At which pressure does the volume per atom of ZrAl2PbO6 (I-42m) reach 9.78 Å³, to within 0.04 Å³? Calculations with CHGNet 0.3.0+D3(BJ) in the chgnet package can answer that. The calculations can only be run at a fixed set of settings: 0, 5, 10, 15 and 20 GPa.

To begin with, a calculation at 0 GPa yields 10.43 Å³. It is well established that pressure lowers the volume per atom. Given that the current value is too high, 5 GPa is the natural next choice, and it yields 10.19 Å³. A linear estimate puts the target at about 13.5 GPa. With 15 GPa as the closest available setting, the calculation returns 9.78 Å³. That is within the tolerance, so the search ends after three runs.